The runs below seek the biaxial strain in the (110) plane at which SiSnC2 (P-4m2) has a volume per atom of 13.127 Å³, within 0.050 Å³. All of them were carried out with PBEsol in VASP. The settings available for runs are -3, -1.5, 0, +1.5 and +3 %, and each run uses exactly one of them.

Starting at 0 %, the value obtained is 12.882 Å³. The result up to here was too low. Given that stretching a crystal usually gives it more volume, the appropriate next setting was +3 %, and it gave 13.315 Å³.

According to a linear estimate based on the last two runs, the target is reached at about +1.7 %. The nearest available setting is +1.5 %, where the result is 13.104 Å³. This meets the target of 13.127 Å³ within the tolerance, and the search stopped after three runs in total.